The aim is to find the pressure at which the shortest interatomic distance of HgS (zinc blende) reaches 2.60 Å, to within 0.01 Å. Calculations with r2SCAN in the unnamed plane-wave code are used for this. Runs can be performed only at -2, 0, 0.3 and 1.5 GPa.

At 1.5 GPa, the first result is 2.55 Å. The value so far is too low. Since pressure usually brings the atoms closer together, the next setting is 0 GPa, which gives 2.57 Å. From the last two runs, a linear estimate places the target at roughly -2.25 GPa. The run at -2 GPa, the nearest setting, yields 2.60 Å. That meets the target of 2.60 Å within the tolerance, and the search stops after three runs.